Search over share of Si replaced by Ge for a target lattice parameter b of ZrHfCo4Si4 (Cmmm)

The aim was to find the share of Si replaced by Ge at which the lattice parameter b of ZrHfCo4Si4 (Cmmm) reached 9.858 Å, within 0.020 Å. This was answered with PBEsol calculations in GPAW 26.7.0. The set of settings was fixed in advance at 0, 25, 50, 75 and 100 %, so runs could be made at these values only.

A first run at 100 % gave 9.950 Å. With the first run already at the end of the available settings and its result too high, only one side was left to search. The run at 50 % followed and gave 9.754 Å. A straight line through the last two runs reached the target at about 77 %. The nearest setting available, 75 %, gave 9.853 Å. With this the target was reached within the tolerance. The search took three runs in total.